I looked for a crystal among 12 crystals of space group I-4m2 that contain sulfur whose maximum zone-centre phonon frequency without LO shift is 356.91 cm⁻¹, allowing 10.00 cm⁻¹ either way, using PBEsol in VASP 6.6.1 on one candidate at a time. For reference, here is the bulk modulus of every candidate from earlier calculations.

\begin{tabular}{lr}
\hline
candidate & bulk modulus (GPa) \\
\hline
In2CuAsS2 & 67.1 \\
Zn2CdS3 & 71.9 \\
Ga2CuSbS2 & 69.0 \\
CdHg2S3 & 60.6 \\
Zn2CdSeS2 & 68.2 \\
Mg2Cd3TeS4 & 54.8 \\
Cd3Se2S & 55.5 \\
Zn2BeSeS2 & 79.3 \\
Ga2CuAsS2 & 79.0 \\
Zn3Be2Se4S & 73.5 \\
Ga2CuPS2 & 86.1 \\
Mg3Se2S & 51.3 \\
\hline
\end{tabular}

I rely on a trend seen in earlier results for crystals of space group I-4m2 that contain sulfur: those with a higher bulk modulus mostly have a higher maximum zone-centre phonon frequency without LO shift. Starting with Zn3Be2Se4S, I obtain a maximum zone-centre phonon frequency without LO shift of 540.88 cm⁻¹. That is too high, so I take a crystal with a lower bulk modulus: Mg2Cd3TeS4, with 54.8 GPa. It gives 355.51 cm⁻¹. The result for Mg2Cd3TeS4 is 355.51 cm⁻¹, which meets the target. In total I made two runs.